# Share of N replaced by C as a means to set the lattice parameter a of HfTiN2 (P-3m1)

The aim here is to find the share of N replaced by C that gives HfTiN2 (P-3m1) a lattice parameter a of 3.059 Å, within 0.003 Å. All runs use PBEsol, in Quantum ESPRESSO 7.5. The calculations cover only the settings 0, 5.56, 12.5 and 25 %.

At 5.56 %, the first run gives 3.051 Å.

The value is too low. The direction is not yet known. A second run at 25 % gives 3.082 Å.

A linear estimate from the last two runs puts the target near 10.6 %. The closest available setting is 12.5 %, which gives 3.064 Å.

The search ends without a match. 5.56 % and 12.5 % are adjacent settings, and their results bracket 3.059 Å. Neither is close enough. 12.5 % comes closest, at 3.064 Å. Between the two, a straight line crosses 3.059 Å at about 9.8 %.

Every run described so far appears in the table below, in the order in which it was done.

```
share replaced (%)  a (Å)
5.56                3.051
25                  3.082
12.5                3.064
```